**Selecting from films with (11-20) faces by ionisation energy**

Among 13 films with (11-20) faces, I searched for one whose ionisation energy is 5.50 eV to within 0.07 eV. Each candidate was calculated separately with PBEsol in the unnamed plane-wave code. From earlier calculations I already have the band gap for every candidate, as shown in the following table.

```
candidate          crystal structure             film  band gap (eV)
Al2GaInP4(11-20)                 R3m            9.8 Å           0.96
Al3InN4(11-20)                  P3m1            6.4 Å           1.52
SiGeSn(11-20)                   P3m1  6.2 Å, H-capped           1.27
KBrO3(11-20)                     R3m           14.8 Å           3.88
YAlInN3(11-20)                  P3m1            8.1 Å           0.84
ScGaCu2O4(11-20)               P-3m1            4.6 Å           0.80
Y2GaInN4(11-20)                 R-3m            6.7 Å           0.62
SrMg2As2(11-20)                P-3m1            4.4 Å           1.40
AlGaIn3Sb5(11-20)                R3m            4.5 Å           1.11
MgGeN2(11-20)                   P3m1           16.0 Å           0.59
Cd5SeS4(11-20)                   R3m            6.2 Å           1.69
GeSn(11-20)                     P3m1  4.3 Å, H-capped           1.45
KSrCO3F(11-20)                 P-6m2            5.2 Å           3.66
```

Earlier results for films with (11-20) faces show that those with a larger band gap mostly have a higher ionisation energy. I use this to guide the choice.

1. I started with AlGaIn3Sb5(11-20) and obtained 4.89 eV.
2. To bring the value up, I picked Al3InN4(11-20), with a larger band gap (1.52 eV), and got 5.50 eV.

With this result inside the tolerance, I have found the crystal, after two runs.